Here is the question. At which biaxial strain in the (001) plane does the strain normal to the plane of ZnTl2GeSe4 (I-42m) reach −0.5 %, within 0.1 %? We answer it with PBEsol calculations in VASP 6.6.1. There are runs at -2, -1, +1 and +2 %. Those are the only settings we can use.

We start at −1 %. The result is 0.5 %. Right now we are too high. From physics, a crystal that is stretched in a plane usually gets thinner across it. So the next run should use +2 %. That run gives −0.8 %. The last two runs define a straight line. That line reaches the target around +1.3 %. So we go to +1 %, which gives −0.4 %. This meets the target −0.5 % within the tolerance. No more runs are needed.